This section searches 11 crystals that contain germanium for one with a band gap of 0.5 eV. A deviation of 0.1 eV is allowed. Each candidate is calculated separately with MS2 in GPAW 26.7.0. We begin with known values. The following table gives the mean nearest-neighbour distance of each candidate from earlier calculations.

```
candidate	mean nearest-neighbour distance (Å)
Si5Ge (P3m1)	2.359
Ni2Pt2Si3Ge (Pm)	2.333
ZrGeO4 (P-4m2)	1.947
GeS (rock salt)	2.690
HfPdGe (half-Heusler)	2.627
Mg2Ge2SbAs2P (C2)	2.448
NbGe2 (P6_222)	2.658
Ca2LiGe (F-43m)	3.159
GeF2 (fluorite)	2.352
SiGe (Pmna)	2.381
GeC (P6_3mc)	1.982
```

The choice of candidate follows earlier results. For crystals that contain germanium, the band gap mostly falls as the mean nearest-neighbour distance rises. The search begins with Si5Ge. Its band gap is 1.0 eV. This result is too high. So the next candidate should have a larger mean nearest-neighbour distance. I chose Mg2Ge2SbAs2P, with a mean nearest-neighbour distance of 2.448 Å. It gives 1.2 eV. For Mg2Ge2SbAs2P, the value went further from the target. This does not fit the rule of thumb. The mean nearest-neighbour distance alone does not decide the result. I continued the search. Since the value is too high, the search moves to a larger mean nearest-neighbour distance. The next candidate is NbGe2, with 2.658 Å. It gives 0.0 eV. The last two results define a straight line. On this line, the target lies at a mean nearest-neighbour distance of about 2.571 Å. The next candidate is HfPdGe, with 2.627 Å. It gives 0.6 eV. The result lies within the tolerance. This crystal is the answer, found after four runs.